Screening crystals that contain oxygen for a prescribed band gap

Which of the 16 crystals that contain oxygen has a band gap of 3.5 eV? A result within 0.2 eV is accepted, and the band gap is obtained for each candidate separately from HSE06@PBE calculations in GPAW 26.7.0. The calculations were performed on structures previously relaxed with PBE+D3(BJ). Values of mean atomic mass, already available for all candidates, are listed here.

```
candidate  structure  mean atomic mass (u)
In2BrClO2       Pmm2                  62.8
TeO2          Pmc2_1                  53.2
MgSn5O6         Pmm2                  59.5
SO2           Pmc2_1                  21.4
ZnPO3             R3                  28.9
ZnSnO2            Cm                  54.0
SiO2          I4/mcm                  20.0
Al2AsPO8        P222                  24.0
MgSn3O4           Cm                  55.6
Li2TeO3         C2/c                  31.6
MgSn3O4         I4mm                  55.6
NbIBrO            C2                  78.9
LiIO4         I4_1/a                  33.0
CaMgH4O4        C2/m                  13.2
Mg2SnPbO4       I4mm                  54.8
ZrHfTeO3        Pmm2                  74.2
```

Among crystals that contain oxygen, a higher mean atomic mass has mostly been found to go with a smaller band gap. The choice of candidates is guided accordingly.

The first candidate chosen is MgSn3O4 (I4mm). Its band gap is calculated as 1.9 eV. Since the result falls short of the target, the next candidate should have a lower mean atomic mass. LiIO4 is chosen (33.0 u), and 3.6 eV is obtained. This crystal is therefore the one sought, and the search is ended.